## Screening crystals that contain gallium for a target minimum direct gap

Which of 13 crystals that contain gallium reaches a minimum direct gap of 0.6 eV within 0.1 eV? We answer this by calculating each candidate in turn with r2SCAN+D3(BJ) in the unnamed plane-wave code.

The table below lists the mean nearest-neighbour distance of every candidate from earlier calculations.

```
candidate           mean nearest-neighbour distance (Å)
Al3Ga2As5 (R3m)                                    2.44
Li3AlGa2Se3S3 (Cm)                                 2.51
Ga2TeSe (P-6m2)                                    2.50
GaInN2 (R-3m)                                      2.18
AlGa4InP6 (R3)                                     2.37
Ga2SiGeO7 (Cm)                                     1.71
AlGa2As3 (P3m1)                                    2.44
GaIn2AsP2 (Cc)                                     2.44
Al3GaIn4Se12 (R3)                                  2.55
Al3GaIn4O12 (R3)                                   1.94
LaGaO3 (R-3c)                                      2.06
Al3GaIn4S12 (R3)                                   2.41
Ga2TeSe (P6_3mc)                                   2.50
```

Earlier results for crystals that contain gallium show that those with a larger mean nearest-neighbour distance mostly have a smaller minimum direct gap. This guides the choice of candidates. For Al3GaIn4O12, the first candidate, we obtain a minimum direct gap of 3.1 eV. The result exceeds the target. We therefore pick AlGa2As3, whose mean nearest-neighbour distance is larger at 2.44 Å, and obtain 1.4 eV. Since the value lies above the target, we choose a larger mean nearest-neighbour distance and calculate Li3AlGa2Se3S3 (2.51 Å), which gives 1.5 eV. The result for Li3AlGa2Se3S3 moves away from the target, against the rule of thumb, so the mean nearest-neighbour distance is not all that counts. The search goes on. Since the value lies above the target, we choose a larger mean nearest-neighbour distance and calculate Al3GaIn4Se12 (2.55 Å), which gives 0.6 eV. With this result the search finds its crystal and stops after four runs.